MACE-MPA-0 calculations in MACE 0.3.16, one candidate at a time, are used to find which of 9 crystals that contain tin reaches a density of 9.39 g/cm³ within 0.20 g/cm³. Known values of mean atomic mass for all candidates are given below.

| candidate | mean atomic mass (u) |
|---|---|
| TiSnSe4 (I-4m2) | 80.41 |
| GeSnBi2Sb2Te8 (P2) | 133.83 |
| AgAuPdSn (Pmn2_1) | 132.49 |
| Li4Cd2PdSn (P4/mmm) | 59.71 |
| Cu2SnO4 (spinel) | 44.26 |
| Sn2PbO4 (P4_2/mbc) | 72.66 |
| SnPb2Se2S (I4mm) | 120.52 |
| NdAuSn (P6_3mc) | 153.31 |
| Si3Sn2Pb2C3 (R3m) | 77.21 |

Among crystals that contain tin, a higher mean atomic mass has mostly gone with a higher density in earlier results, and this guides the search. For TiSnSe4, the first candidate, the density is 4.58 g/cm³. The value is too low. GeSnBi2Sb2Te8, with a higher mean atomic mass (133.83 u), gives 6.36 g/cm³. This is too low, so a crystal with a higher mean atomic mass follows: NdAuSn (153.31 u), giving 10.03 g/cm³. No untried candidate has a mean atomic mass between 133.83 u and 153.31 u, the interval implied by the results so far and by the rule guiding the search. The search therefore ends without a match. The closest result is 10.03 g/cm³, for NdAuSn.